This memo records a search among 9 crystals that contain nickel for a transverse speed of sound of 3.362 km/s within 0.050 km/s, calculating one candidate at a time with MACE-MPA-0 in MACE. For guidance, the already known mean atomic mass of the candidates is tabulated below.

```
candidate    structure  mean atomic mass (u)
NiPd2PtGe4          Pm                 94.64
Al4Ni2RhIr        Pmm2                 65.06
Ni3RuSi2Ge2         Pm                 59.82
Ni2TeO6       P4_2/mnm                 37.89
CoNi2TeO6           R3                 39.99
ZnNiSe2           R-3m                 70.50
CoNiRu2           P3m1                 79.94
Fe2CoNiB4           Pm                 34.07
HfCoNiSi2         C2/m                 70.46
```

Among crystals that contain nickel, mean atomic mass and transverse speed of sound mostly move in opposite directions in earlier results: a higher mean atomic mass goes with a lower transverse speed of sound. The search uses this. The search starts with Al4Ni2RhIr, which gives 3.062 km/s. To raise the value, a crystal with a lower mean atomic mass is taken: Ni3RuSi2Ge2, at 59.82 u. Its result is 3.074 km/s. The last value is too low. Moving to a lower mean atomic mass, the next candidate is CoNi2TeO6, with 39.99 u. It gives 3.351 km/s. The target of 3.362 km/s is met by this crystal, and the search stops here.